For ZnTe (P6_422), we search for the biaxial strain in the (11-20) plane that gives a density of 6.46 g/cm³ within 0.01 g/cm³, calculating each setting with r2SCAN in VASP. Keep in mind that calculations are available only at -3.6, -2.4, -1.2 and 0 %, so the answer has to be one of these settings.

The calculation at 0 % comes out at 6.19 g/cm³. So far the result is too low. Recall that stretching a crystal usually lowers its density. Following that, we try -1.2 % next and obtain 6.28 g/cm³. A straight line through the last two runs reaches the target at about -3.6 %. The nearest available setting is -3.6 %, which gives 6.46 g/cm³. The result lies within the tolerance, and we are done.